At which strain along [100] under uniaxial stress does the mean nearest-neighbour distance of NbAlRu2 (P4/mmm) come to 2.6717 Å, within 0.0008 Å? We determine this with PBE in CP2K. Calculations are possible at -1.2, 0, +1.2 and +2.4 % and at no intermediate or further settings.

We start at 0 % and obtain 2.6767 Å. The value so far is too high. Since stretching a crystal usually moves its atoms apart, the next run moves to -1.2 %, which gives 2.6713 Å. The value falls within the tolerance, and the search concludes here.